Here, 13 crystals of two elements are candidates. One of them should have an entropy at 298 K of 20.6 J/(K·mol of atoms), within 1.0 J/(K·mol of atoms). The candidates are calculated one by one with PBEsol, using VASP.

Values of volume per atom from earlier calculations are available for all candidates. They are shown here.

| candidate | volume per atom (Å³) |
|---|---|
| RuSe2 (Pnnm) | 17.972 |
| NbSi2 (P6_422) | 14.379 |
| Nb3Mo (Fm-3m) | 16.800 |
| TaSi2 (P6_222) | 14.321 |
| SrCd (CsCl type) | 31.604 |
| LaZn5 (P6/mmm) | 17.420 |
| LuRu (CsCl type) | 17.798 |
| SiSe2 (Cc) | 26.890 |
| AgAu3 (Cu3Au type) | 16.855 |
| ZrAg (P4/nmm) | 19.369 |
| WSi (WC type) | 14.685 |
| HfO2 (I4_1/amd) | 13.760 |
| YCu (CsCl type) | 20.064 |

Among crystals of two elements, a larger volume per atom has mostly been found together with a higher entropy at 298 K. The choice of candidates is guided by this.

1. The first choice is WSi, with a result of 25.5 J/(K·mol of atoms).
2. This is too high. So a crystal with a smaller volume per atom is taken next: HfO2, with 13.760 Å³. It gives 20.5 J/(K·mol of atoms).

This is the crystal that was looked for, and the search ends.